The task is to find a crystal among 14 crystals that contain selenium whose band gap is 0.58 eV. A deviation of 0.08 eV is allowed. We calculate one candidate after another with PBEsol in Quantum ESPRESSO. Before these calculations, all structures were relaxed with LDA. We already have the mean atomic mass of each candidate. The table shows these values.

| candidate | mean atomic mass (u) |
|---|---|
| ZnCd2SeS2 (Cm) | 72 |
| RbLi2PbSe4 (I4mm) | 78 |
| NaNbSeS (P-6m2) | 57 |
| ZnIn2Se2S2 (Cmm2) | 74 |
| Sn3Pb4Se7 (R-3m) | 124 |
| NaTaSeS (P-6m2) | 79 |
| ZnGa2Se2S2 (Cmm2) | 61 |
| Hg2TeSe (P3m1) | 152 |
| ZnAl2Se2S2 (Cmm2) | 49 |
| Hg6Te3SeS2 (Cm) | 144 |
| AgSe (rock salt) | 93 |
| Mg5SeS4 (I4/mmm) | 33 |
| Sc2ZnSe2S2 (Cmm2) | 54 |
| Sn3Pb4Se7 (R3m) | 124 |

Among crystals that contain selenium, a higher mean atomic mass mostly goes with a smaller band gap. This is known from earlier results. It guides the choice of candidates.

First comes Sn3Pb4Se7 (R3m). The calculated band gap is 0.00 eV. Too low. We move to a lower mean atomic mass and choose AgSe (93 u). The result is 0.00 eV. We are below the target. Next is ZnCd2SeS2, with a lower mean atomic mass of 72 u. Its result is 0.95 eV. A linear estimate from the last two results points to a mean atomic mass near 80 u. The closest remaining candidate is NaTaSeS (79 u). The result is 0.53 eV. This is the crystal we were looking for. The search stops here.